**Matching a required density within a set of crystals of three elements**

The task was to find which of 13 crystals of three elements has a density of 3.4 g/cm³, within 0.3 g/cm³. The density was calculated for one candidate at a time with HSE12s in VASP.

Known values of the mean atomic mass for the candidates are tabulated below.

| candidate | structure | mean atomic mass (u) |
|---|---|---|
| GaInSb2 | P3m1 | 107.0 |
| Li2GaRh | F-43m | 46.6 |
| CsNO3 | R3m | 39.0 |
| PbTiO3 | R3m | 60.6 |
| ZrPdSn | half-Heusler | 105.5 |
| BaSrPb4 | P2/m | 175.6 |
| ScCuS2 | I-42d | 43.2 |
| SnPbO3 | R3m | 74.8 |
| ZnCdO2 | P-6m2 | 52.4 |
| HfPbO3 | R3m | 86.7 |
| CuInS2 | I-42d | 60.6 |
| TiIrAs | half-Heusler | 105.0 |
| Ca3GeO | Pm-3m | 41.8 |

Earlier results for crystals of three elements showed that those with a higher mean atomic mass mostly had a higher density. This trend was used to choose the next candidate.

1. A first calculation for PbTiO3 returned 8.2 g/cm³.
2. Since the value exceeded the target, CsNO3 was chosen for its lower mean atomic mass of 39.0 u. The result was 3.0 g/cm³.
3. The last two results, joined by a straight line, indicated a mean atomic mass of roughly 40.7 u. The next candidate was Ca3GeO (41.8 u), giving 3.3 g/cm³.

The result met the target of 3.4 g/cm³ within the tolerance, so this was the crystal being sought.